# Finding the pressure that gives Na2PtO6 (R-3) a chosen minimum direct gap

The aim here is a minimum direct gap of 1.405 eV for Na2PtO6 (R-3), to within 0.020 eV, by adjusting the pressure. Each trial is a calculation with PBE in CP2K 2026.2. It helps to keep in mind that the calculations cover just 0, 1.5, 3 and 6 GPa, and nothing beyond these settings.

Starting at 0 GPa, the calculation returns 1.293 eV. The first run already used a setting at one end of the available range, and its result came out too low. That leaves only settings on one side to try, so the next run uses 3 GPa. It gives 1.498 eV. If the result changed in a straight line, the target would lie at about 1.6 GPa. The run at 1.5 GPa, the nearest available setting, gives 1.403 eV. With this, the target of 1.405 eV is met within the tolerance, and no further runs are needed.

The following table gathers the runs from the account above, from first to last.

| pressure (GPa) | minimum direct gap (eV) |
|---|---|
| 0 | 1.293 |
| 3 | 1.498 |
| 1.5 | 1.403 |